At which pressure does the mean nearest-neighbour distance of NbRu3O8 (Cmmm) reach 1.9269 Å? We allow a tolerance of 0.0010 Å and find the answer with GFN1-xTB calculations in tblite. The settings available to us are limited to 0, 2, 4 and 6 GPa, so the search has to stay within these values.

We begin at 6 GPa. This first run gives 1.9231 Å. At this point the result is too low. Here a basic fact helps us: pressure usually brings the atoms closer together. Following it, we choose 2 GPa for the next run and obtain 1.9368 Å. The last two runs define a straight line, and that line reaches the target near 4.9 GPa. The closest setting on offer is 4 GPa. It gives 1.9300 Å. The search ends without a matching setting. The target of 1.9269 Å lies between the results for 4 GPa and 6 GPa, which are neighbouring settings, but neither result is within the tolerance. The closer of the two is 4 GPa, with 1.9300 Å. A straight line between the two results would reach the target at about 4.9 GPa.